The goal is a change in volume per atom of -3.0 %, within 0.2 %, found among 10 point defects in crystals that contain tin. The change in volume per atom of each candidate is calculated in turn with PBE+D3(BJ) in VASP 6.6.1. We have the distance to the site's neighbours for all candidates from earlier calculations. They are listed here.

```
candidate   crystal structure                                                              defect  mean distance to neighbours (Å)
ZrHfSnSe6                P3m1                                          In-doped, cell of 36 atoms                             2.75
Sn4Se5S3                   Cm                                           P-doped, cell of 24 atoms                             2.61
SnS2                   P6_3mc                                                              25% As                             2.81
WSnSeS3                  P3m1  Bi-doped, −1% biaxial strain in the (0001) plane, cell of 24 atoms                             2.89
Sn3Se5S                  P3m1                                           I-doped, cell of 36 atoms                             3.05
Sn5Se9S                  P3m1                                          Cl-doped, cell of 45 atoms                             2.81
PtSnTe4                  P2/m                                          Ta-doped, cell of 24 atoms                             2.78
Sn2SeS3                  P3m1                                                             16.7% I                             3.10
SnO                    P4/nmm                                                            12.5% Sb                             2.13
TiSn2Se2S4                 Cm                                                              25% Cl                             2.68
```

For point defects in crystals that contain tin, the distance to the site's neighbours and the change in volume per atom have mostly risen together in earlier results. So we pick candidates with that in mind.

For I-doped Sn3Se5S, the first candidate, the calculation gives 2.7 %. The result is too high. We move to TiSn2Se2S4 with 25% Cl, whose distance to the site's neighbours is smaller at 2.68 Å, and get 0.9 %. The last result sits above the target. Next comes SnO with 12.5% Sb, with its smaller distance to the site's neighbours of 2.13 Å, and it gives -3.5 %. The last result sits below the target. Next comes P-doped Sn4Se5S3, with its larger distance to the site's neighbours of 2.61 Å, and it gives -2.9 %. This is the crystal we were looking for, so the search stops here.